Which of 16 crystals of space group C222 has a mean nearest-neighbour distance of 2.4983 Å, within 0.0400 Å? Candidates are run in turn with r2SCAN in VASP. For guidance, the mean atomic mass of each candidate is known and tabulated here.

```
candidate	mean atomic mass (u)
Ta2NbGe6	99
ZrHfSi2Se8	80
V2Cl	46
Cd3Te2Se	112
Hf2GeO6	58
ZnCd3HgTe4Se	119
WMo2Sn6	121
Zn3Te2Se	88
Zr3HfO8	48
Hf3WO8	71
Si5Pb3	95
Ti2GeO6	29
ZrTaW2Si8	72
Zr3TaSi8	57
ZrTiNb2Si8	46
Zr2GeO6	39
```

Earlier results for crystals of space group C222 show that those with a higher mean atomic mass mostly have a larger mean nearest-neighbour distance. This guides the choice of candidates.

The first candidate is ZnCd3HgTe4Se. Its mean nearest-neighbour distance comes out as 2.7029 Å. Above target. The next candidate, Ta2NbGe6, has a lower mean atomic mass of 99 u and returns 2.6606 Å. This is too high, so a crystal with a lower mean atomic mass is next: Zn3Te2Se, with 88 u. It gives 2.6029 Å. By a linear estimate the target corresponds to a mean atomic mass of about 68 u. The nearest remaining candidate, Hf3WO8 (71 u), gives 2.0373 Å. A straight line through the last two results puts the target at a mean atomic mass of about 85 u. Of the remaining candidates, ZrHfSi2Se8 (80 u) is nearest. It gives 2.4813 Å. That matches the target of 2.4983 Å, so this crystal is the one sought. The search is complete after five runs.